# Setting the density of WSeS (P-3m1) through the strain along [1-100] under uniaxial stress

Search over strain along [1-100] under uniaxial stress for WSeS (P-3m1), target density 8.65 g/cm³ within 0.01 g/cm³, using PBE+D3(BJ) in GPAW. The settings are limited to -2.4, -1.2, 0, +1.2 and +2.4 %.

At 0 % the result is 8.79 g/cm³. The result so far is too high, and stretching a crystal usually lowers its density. +1.2 % is therefore next and gives 8.72 g/cm³.

The last two points, joined by a straight line, give about +2.4 %. Closest available is +2.4 %, giving 8.65 g/cm³. The target of 8.65 g/cm³ is met within tolerance, so the search stops here.

The table lists each run in sequence.

```
strain (%)  density (g/cm³)
0                      8.79
1.2                    8.72
2.4                    8.65
```